The band gap of H4CSN2 (Pmc2_1) is to be brought to 3.05 eV, within 0.01 eV, by choosing the pressure. Calculations use rVV10 in the unnamed plane-wave code. Only the settings 0, 1, 2 and 4 GPa are available for calculation.

The search starts at 4 GPa, which gives 2.88 eV. A value that is too low at the end of the range leaves only one direction open. This was the case for the first run. The next run used 1 GPa. The calculation gave 3.05 eV. The deviation from 3.05 eV is within the tolerance. In total, the search took two runs.